We run PySCF with B3LYP on SiGeSn2 (P-4m2) and change the strain along [001] under uniaxial stress until the band gap lands on 0.908 eV, within 0.009 eV. The geometry comes from another method: we relax each crystal structure with r2SCAN before computing anything else. Here the calculations cover 0, +1, +2 and +3 % and no other settings.

The first run, at 0 %, gives 1.002 eV. Starting at an end of the range, we get a value that is too high. That leaves one direction to search in. +1 % comes next and gives 0.975 eV. Fitting a straight line to the last two results, we land at roughly +3.5 %. The closest setting is +3 %, and there we get 0.825 eV. The linear estimate from the last two runs puts the target at about +1.9 %. So we go to +2 %, the nearest setting we have, which gives 0.902 eV. Close enough: the result sits within the tolerance, so the search ends here.